**Finding the share of Ca replaced by Sr that gives Ca4InBi (P4mm) a chosen mean nearest-neighbour distance**

At what share of Ca replaced by Sr does the mean nearest-neighbour distance of Ca4InBi (P4mm) reach 3.444 Å, to within 0.008 Å? We answer this with calculations using PET-OMat-S in UPET. We can carry out runs at 0, 37.5, 50, 87.5 and 100 % and at no other settings.

At 0 %, the starting point, the result is 3.281 Å. Starting at an end of the range gave a value that was too low. That leaves a single direction to search in, and the next choice is 37.5 %. It yields 3.312 Å. The last step went the right way but not far enough, so we go on to 87.5 %. This gives 3.423 Å. The last two points, joined by a straight line, reach the target at about 97 %. At 100 %, the nearest setting, the result is 3.446 Å. This is within the tolerance, and the search ends here after four runs.